Solving for the share of Ta replaced by Hf at which Ta2AsP (Imm2) reaches a target distance to the site's neighbours

We seek the share of Ta replaced by Hf at which Ta2AsP (Imm2) has a distance to the site's neighbours of 2.575 Å, within 0.002 Å. The calculations use r2SCAN in the unnamed code. We can run the calculation at 0, 5.56, 10 and 25 %, and at no other setting.

The first run is at 25 %. It gives 2.620 Å.

An extreme setting was tried first. The value there is too high. Only one direction is left open. Setting 10 % is run next. It yields 2.616 Å.

The direction was right, the step too short. We go on to 0 %. The value is 2.575 Å.

This is close enough. The search is complete after three runs.